Finding the pressure that gives ZrPt3 (P6_3/mmc) the wanted volume per atom

At which pressure does the volume per atom of ZrPt3 (P6_3/mmc) reach 16.04 Å³, within 0.02 Å³? I answer this question with PBEsol calculations in the unnamed code. I can only run the calculation at the following settings: -2, -1, 0, 0.3, 0.7, 1.5, 5, 7.5 and 10 GPa.

At 0 GPa the calculation gives 15.98 Å³.

My result is too low at this point. Since pressure lowers the volume per atom, the next setting should be -1 GPa. It gives 16.04 Å³.

The result is close enough to the target, so I end the search after two runs.